Let us ask at what share of S replaced by Se the lattice parameter c of GaAg2BS4 (I-4) equals 10.27 Å, allowing a tolerance of 0.03 Å. The answer comes from calculations with PBEsol, made in the unnamed code. For this question the available settings are 0, 25, 50, 75 and 100 %, and the answer must be drawn from among them.

At 50 %, the starting point, the result is 9.94 Å.

That lies below the target, but from one point we cannot yet tell the direction. A second run at 100 % gives 10.27 Å.

The target of 10.27 Å is thus met within the tolerance, and the search ends.